## Adjusting the biaxial strain in the (001) plane to set the minimum direct gap of ZnBe5O6 (Cm)

Let us ask at what biaxial strain in the (001) plane the minimum direct gap of ZnBe5O6 (Cm) equals 4.196 eV, allowing a tolerance of 0.007 eV. The answer comes from calculations with RPBE, made in SIESTA 5.4.2. The structures used here are not relaxed with the present method but had been relaxed earlier with PBE. Only a discrete set of settings can be examined here, namely -1, 0, +1 and +2 %.

We begin at 0 % and obtain 4.212 eV. This is too high, and a single run does not tell us in which direction to move, so a second run is made at -1 %. It gives 4.239 eV. A linear estimate from the last two runs places the target near +0.6 %. We take the nearest available setting, +1 %, and obtain 4.177 eV. Here the search finds no suitable setting. The target of 4.196 eV falls between the results for 0 % and +1 %, yet both miss it by more than the tolerance. The best available choice is 0 %, with 4.212 eV. Linear interpolation between the two results suggests the target would be met at about +0.5 %.

Taken together, the runs just described form the sequence shown in the table below.

```json
[
  {"strain (%)": 0, "minimum direct gap (eV)": 4.212},
  {"strain (%)": -1, "minimum direct gap (eV)": 4.239},
  {"strain (%)": 1, "minimum direct gap (eV)": 4.177}
]
```